A target maximum zone-centre phonon frequency without LO shift among crystals of space group P-3m1

Which of 14 crystals of space group P-3m1 has a maximum zone-centre phonon frequency without LO shift of 654.70 cm⁻¹, within 20.00 cm⁻¹? The maximum zone-centre phonon frequency without LO shift is calculated with r2SCAN in the unnamed plane-wave code, one candidate at a time. Earlier calculations supply the volume per atom for all candidates, which are listed here.

```
candidate  volume per atom (Å³)
Sc2O3                      11.0
InAg                       21.2
KTiS2                      20.7
Ti2RuC2N                    9.8
WMo2                       15.7
LaScAl2O6                  11.8
YGa2InO6                   11.9
CuAgSn2                    20.9
Al3Rh2                     15.3
SrCa2As2                   30.6
Mg3Sb2                     26.2
Ti3CN2                      9.7
SrMg2Si2                   26.1
Hg2SnS3                    21.9
```

Within crystals of space group P-3m1, volume per atom and maximum zone-centre phonon frequency without LO shift mostly move in opposite directions in earlier results, with a larger volume per atom giving a lower maximum zone-centre phonon frequency without LO shift. This guides which candidate comes next. The first candidate is Al3Rh2, and its maximum zone-centre phonon frequency without LO shift comes out as 347.41 cm⁻¹. That is too low, so a crystal with a smaller volume per atom comes next: Ti3CN2, with 9.7 Å³. It gives 658.71 cm⁻¹. This crystal is the one that was looked for, so the search ends here.